# Among phosphorus-doped crystals, a crystal with the wanted change in volume per atom

The task is to find, among 11 phosphorus-doped crystals, a crystal with a change in volume per atom of -1.98 % within 0.10 %. We calculate one candidate after another with LDA, using CP2K.

The table below lists the distance to the site's neighbours for each candidate, taken from earlier calculations.

```
candidate    crystal structure                     defect  mean distance to neighbours (Å)
GeBi2Sb2Te7              P-3m1  P-doped, cell of 36 atoms                             2.78
Si5Ge3C2                   R3m  P-doped, cell of 30 atoms                             2.38
Si2Ge                     P3m1  P-doped, cell of 24 atoms                             2.33
HgSe               zinc blende  P-doped, cell of 54 atoms                             2.44
Sn2SeO3                   R-3m  P-doped, cell of 24 atoms                             2.52
GeSb2Te3Se                  Pm  P-doped, cell of 28 atoms                             2.48
BiSb3Te5Se                 R3m  P-doped, cell of 30 atoms                             2.64
As2Te3                    R-3m  P-doped, cell of 35 atoms                             2.75
Si3Ge2                    R-3m  P-doped, cell of 30 atoms                             2.37
GeSb2Te2Se2               R-3m  P-doped, cell of 28 atoms                             2.82
GeO2                  P4_2/mnm  P-doped, cell of 48 atoms                             1.75
```

Among phosphorus-doped crystals, a larger distance to the site's neighbours mostly goes with a smaller change in volume per atom, according to earlier results. This guides which candidate I pick next.

The first candidate is P-doped Sn2SeO3, and its change in volume per atom is 0.47 %. Since the last value is too high, the next candidate is P-doped GeBi2Sb2Te7, with a larger distance to the site's neighbours of 2.78 Å. We obtain -1.97 %. The search stops here, after two runs, because this crystal meets the target closely enough.